To find an ionisation energy of 5.82 eV within 0.10 eV among 10 films with (11-20) faces that contain phosphorus, candidates are calculated one at a time with HSE06@PBE in GPAW. Prior to these calculations, the structures were relaxed with PBEsol.

Earlier calculations give the following values of band gap for the candidates.

| candidate | crystal structure | film | band gap (eV) |
|---|---|---|---|
| GaIn2P3(11-20) | P3m1 | 8.1 Å | 1.960 |
| Al2GaAsP2(11-20) | P3m1 | 3.9 Å | 2.726 |
| AlIn2P3(11-20) | P3m1 | 4.1 Å | 2.636 |
| BaSrPI(11-20) | R3m | 9.2 Å | 1.957 |
| AlIn3P4(11-20) | P3m1 | 4.1 Å | 2.753 |
| GaP(11-20) | wurtzite | 11.5 Å | 2.170 |
| Ga2AsP(11-20) | R3m | 7.8 Å | 1.714 |
| K4ZnP2(11-20) | R-3m | 11.2 Å | 1.223 |
| Al2InAsP2(11-20) | P3m1 | 6.0 Å | 1.112 |
| Al2Ga4SbAsP4(11-20) | – | 8 Å, As at the surface | 1.582 |

Earlier results for films with (11-20) faces that contain phosphorus show that those with a larger band gap mostly have a higher ionisation energy, which guides the choice. For the first candidate, AlIn2P3(11-20), the ionisation energy is 6.03 eV. Being too high, the result calls for a smaller band gap. GaP(11-20), with 2.170 eV, gives 5.81 eV. The search therefore ends here, with this crystal as the one sought.